## Which biaxial strain in the (0001) plane gives ScGa2InO6 (R3) the wanted mean nearest-neighbour distance

The question was at which biaxial strain in the (0001) plane the mean nearest-neighbour distance of ScGa2InO6 (R3) reached 1.959 Å, within 0.001 Å. We answered it with PBEsol calculations in VASP 6.6.1. Runs were possible only at -3, -2, -1 and 0 %.

We started at 0 %. The result was 1.977 Å. We had a value that was too high. The physics was clear: stretching a crystal usually moves its atoms apart. So -1 % came next. Its result was 1.968 Å.

The linear estimate from the last two runs was about -2.0 %. The nearest setting we could use was -2 %. There the value was 1.959 Å. This was within the tolerance. The search stopped.

All runs described above are collected here, in the order in which they were done.

| strain (%) | mean nearest-neighbour distance (Å) |
|---|---|
| 0 | 1.977 |
| -1 | 1.968 |
| -2 | 1.959 |